The question here is the biaxial strain in the (001) plane at which the density of HfTiVN3 (I4mm) comes to 8.417 g/cm³, within 0.020 g/cm³. It is answered by calculations with r2SCAN in the unnamed code. Calculations can be done at -1.2, 0, +1.2 and +2.4 % and at no other setting.

At 0 %, the first run gives 8.736 g/cm³. It is known that stretching a crystal usually lowers its density. With the current value too high, the search continues at +1.2 %, which yields 8.580 g/cm³. A straight line through the last two runs reaches the target at about +2.5 %. The nearest setting available is +2.4 %, which gives 8.431 g/cm³. This is within the tolerance, and the search ends.